Matching a prescribed heat capacity at 300 K within a set of crystals with the Heusler structure

Which of 15 crystals with the Heusler structure has a heat capacity at 300 K of 23.6 J/(K·mol of atoms), within 0.1 J/(K·mol of atoms)? We calculate heat capacity at 300 K for one candidate at a time, at the PBEsol level with Quantum ESPRESSO. Known values of mean atomic mass for all candidates are given in the following table.

```
candidate,mean atomic mass (u)
Al2CuRh,55
LiGa2Ru,62
ScGaPd2,82
LiAl2Pt,64
YAlAg2,83
ScInPd2,93
LiAl2Pd,42
MgInAg2,89
ScAlPd2,71
TiInAg2,95
NbAlCu2,62
Zn2AgAu,109
YInPd2,104
LiGa2Pd,63
TiGaCu2,61
```

The choice of candidates relies on a trend from earlier results for crystals with the Heusler structure: a higher mean atomic mass mostly goes with a higher heat capacity at 300 K. Starting with ScGaPd2 yields 25.0 J/(K·mol of atoms). A lower mean atomic mass is needed, and TiGaCu2 (61 u) is calculated next, returning 24.3 J/(K·mol of atoms). Next is Al2CuRh, whose mean atomic mass of 55 u is lower. Its result is 23.6 J/(K·mol of atoms). Since this agrees with the target of 23.6 J/(K·mol of atoms), the search ends with this crystal.